A wanted lattice parameter a among crystals of space group P3m1 that contain arsenic

Goal: a lattice parameter a of 4.214 Å, with a tolerance of 0.020 Å. Candidates: 16 crystals of space group P3m1 that contain arsenic. Method: PET-MAD-S 1.6+D3(BJ) in UPET 0.3.1, one crystal per run.

Known in advance, the mean atomic mass of each candidate is listed below:

```
candidate   mean atomic mass (u)
Ga5InSbAs5                    80
GaInAsP                       73
Al2BAsP2                      34
In2AsP                        84
Ga5InAsP5                     58
AlGa4InAs6                    73
In3As2P                       88
GaInAsN                       68
Al3Sb2As                      67
In4SbAs2P                     95
Al2AsP                        40
Ga8As7P                       70
ZnHgAsI                      117
In6SbAs5                      99
AlGaInAs3                     73
Ga2AsP                        61
```

The choice rests on earlier results for crystals of space group P3m1 that contain arsenic. There, the lattice parameter a is mostly larger where the mean atomic mass is higher.

First up: Ga5InSbAs5. Result: 4.094 Å.

To bring the value up, the next candidate has a higher mean atomic mass: In4SbAs2P (95 u). It returns 4.310 Å.

Linear estimate from the last two results: a mean atomic mass near 88 u. Of the remaining candidates, In3As2P, at 88 u, comes nearest. Result: 4.244 Å.

Joining the last two results by a straight line points to a mean atomic mass of roughly 85 u. In2AsP lies nearest with 84 u and yields 4.220 Å.

Done in four runs: this crystal is the one that was looked for.